Target volume per atom of Mg3ZnSe4 (Cm): determination of the share of Se replaced by S

The share of Se replaced by S is sought at which Mg3ZnSe4 (Cm) has a volume per atom of 24.318 Å³ within 0.200 Å³. Each run is an r2SCAN calculation in VASP. Calculations are available only at 0, 25, 50, 75 and 100 %.

Starting at 0 % gives 25.323 Å³. The first run used an extreme setting and gave a value that is too high, which leaves settings on one side only. The next is 25 %, giving 24.402 Å³. The target of 24.318 Å³ is met at 25 % with 24.402 Å³, after two runs.